Among 8 crystals that contain zirconium, one with an elastic constant C12 of 31 GPa (tolerance 4 GPa) is sought. Each candidate is calculated separately, PET-MAD-S 1.6 in UPET 0.3.1.

The table lists the mean nearest-neighbour distance of each candidate, taken from earlier calculations.

```
candidate            mean nearest-neighbour distance (Å)
ZrHf3Nb4N8 (P-6m2)                                  2.23
YZrHCl (R3m)                                        2.44
Zr10AlGaPb6 (P-31m)                                 2.90
Zr4GeC3 (P-43m)                                     2.27
ZrAs (rock salt)                                    2.73
ZrTiCS (R3m)                                        2.32
Zr2Ti2NbWN6 (P3m1)                                  2.18
ZrSiC2 (P-4m2)                                      2.00
```

Among crystals that contain zirconium, a larger mean nearest-neighbour distance has mostly gone with a lower elastic constant C12 in earlier results. The search uses this to pick candidates. The search starts at Zr4GeC3, which gives an elastic constant C12 of 105 GPa. Too high, so a crystal with a larger mean nearest-neighbour distance is next: ZrAs (mean nearest-neighbour distance 2.73 Å). It gives 29 GPa. The result is close enough to 31 GPa, and the search ends with this crystal.